## Screening of films that contain silicon by work function

Which of 15 films that contain silicon has a work function of 3.638 eV, within 0.030 eV? The work function is calculated with PBE in CP2K, one candidate at a time.

For reference, the mean nearest-neighbour distance of each candidate, known from previous calculations, is tabulated here.

```
candidate          crystal structure                    film  mean nearest-neighbour distance (Å)
NiPdSi2(010)                  P2_1/m                  10.2 Å                                2.317
Zr3Ta2Si10(001)                    –  9 Å, Ta at the surface                                2.534
RhSi(010)                     P2_1/c                   6.9 Å                                2.392
HfCo2Si2(100)                 I4/mmm                   9.3 Å                                2.347
HfTiSi2(010)                  P2_1/m                   5.5 Å                                2.499
MoSiGe(010)                     Cmmm                   8.1 Å                                2.564
WSi2(0001)                    P6_422                   4.4 Å                                2.543
TiTaSi4(001)                    P2/c                   8.3 Å                                2.524
TaSi2(0001)                        –  9 Å, Si at the surface                                2.596
Pd2SiGe(001)                    P2_1                  10.7 Å                                2.465
TaAlSi(0001)                       –  9 Å, Al at the surface                                2.610
Ga4Si3Ge3Sn2(010)                  –  8 Å, Ga at the surface                                2.588
CaSi(001)                       Cmcm                   5.8 Å                                2.744
WMoSi4(100)                        –  8 Å, Si at the surface                                2.544
TaSiAs(0001)                       –  9 Å, As at the surface                                2.602
```

Among films that contain silicon, earlier results indicate that a larger mean nearest-neighbour distance mostly goes with a smaller work function. The choice of candidates was guided by this.

First run, TaSiAs(0001): work function 4.420 eV.

This is too high, so a crystal with a larger mean nearest-neighbour distance is taken next: CaSi(001), with 2.744 Å. It gives 3.625 eV.

This matches the target within the tolerance, and the search ends with this crystal.